# The entropy at 298 K of crystals that contain magnesium: a targeted search

Among 13 crystals that contain magnesium, we seek one whose entropy at 298 K equals 32 J/(K·mol of atoms) within 1 J/(K·mol of atoms). The entropy at 298 K is computed with PET-OMAD-S in UPET, for a single candidate per run. For every candidate, the mean atomic mass is known beforehand. It is given in the following table.

| candidate | structure | mean atomic mass (u) |
|---|---|---|
| NaMgAs | P4/nmm | 40.74 |
| Na4MgZn3As4 | I-42m | 51.01 |
| MgCdAg2 | Heusler | 88.11 |
| MgNi2Sn | Heusler | 65.10 |
| MgZnO2 | P-4m2 | 30.42 |
| MgTl | CsCl type | 114.34 |
| Mg6BiSb3 | Cm | 72.01 |
| Y2MgB6 | R-3m | 29.66 |
| Mg3Bi2 | P-3m1 | 98.17 |
| Li2MgZnAs2 | P-4m2 | 42.23 |
| MgPtSb | half-Heusler | 113.72 |
| Mg3As2 | C2/m | 44.55 |
| BaMg2As2 | P-3m1 | 67.16 |

Previous results for crystals that contain magnesium suggest a rule we can use here: a higher mean atomic mass mostly comes with a higher entropy at 298 K. We pick candidates accordingly.

For Li2MgZnAs2, the first candidate, the entropy at 298 K is 29 J/(K·mol of atoms). The value falls short of the target. A candidate with a higher mean atomic mass is Na4MgZn3As4 (51.01 u), and its result is 37 J/(K·mol of atoms). Linear estimate from the last two points: a mean atomic mass of about 45.52 u. The closest remaining candidate is Mg3As2, at 44.55 u, and it yields 32 J/(K·mol of atoms). The search is complete: this is the crystal we were after, found after three runs.